### Searching films with (11-20) faces for a target ionisation energy

There are 15 films with (11-20) faces to choose from. We want one with an ionisation energy of 6.673 eV, give or take 0.100 eV. We calculate one candidate at a time with PBE in CP2K. The structures used here come from an earlier relaxation with PBEsol. Earlier calculations give the band gap for each candidate. They are listed in the table below.

| candidate | crystal structure | film | band gap (eV) |
|---|---|---|---|
| Ti2SiO3(11-20) | – | 8 Å, Si at the surface | 0.4 |
| Y4TeSeC2(11-20) | – | 7 Å, Te at the surface | 0.7 |
| La2MgTiO6(11-20) | R-3 | 5.6 Å | 3.5 |
| TlBiTe2(11-20) | R-3m | 9.0 Å | 0.6 |
| SnPbSeS(11-20) | P3m1 | 4.1 Å | 1.4 |
| MgAlInO4(11-20) | R3m | 8.2 Å | 1.9 |
| Si5Ge(11-20) | P3m1 | 5.8 Å, H-capped | 1.5 |
| K4HgP2(11-20) | R-3m | 14.0 Å | 0.5 |
| GeSn2Te2S(11-20) | P3m1 | 4.2 Å | 1.0 |
| ZnGeN2(11-20) | P3m1 | 4.8 Å | 0.5 |
| SrAs2O6(11-20) | P-31m | 9.8 Å | 2.5 |
| Al2PN(11-20) | R3m | 10.3 Å | 0.8 |
| ScAlMgO4(11-20) | R3m | 8.1 Å | 3.7 |
| NbCuO3(11-20) | R-3c | 7.7 Å | 0.9 |
| ScInN2(11-20) | P3m1 | 7.1 Å | 1.4 |

The choice was guided by earlier results for films with (11-20) faces. In that group, those with a larger band gap mostly have a higher ionisation energy. Our first candidate is Al2PN(11-20), with a calculated ionisation energy of 4.988 eV. This is too low. So we pick a crystal with a larger band gap: SrAs2O6(11-20), with 2.5 eV. It gives 7.392 eV. A linear estimate from the last two results gives a band gap of about 2.0 eV. MgAlInO4(11-20) is the closest of the remaining candidates, with 1.9 eV. It gives 5.835 eV. The closest result was SrAs2O6(11-20)'s, at 7.392 eV. It is still outside the range where the wanted crystal should be. That range is 1.9 eV to 2.5 eV for the band gap, based on the results so far and the search rule. No untried candidate falls inside it, so the search ends here.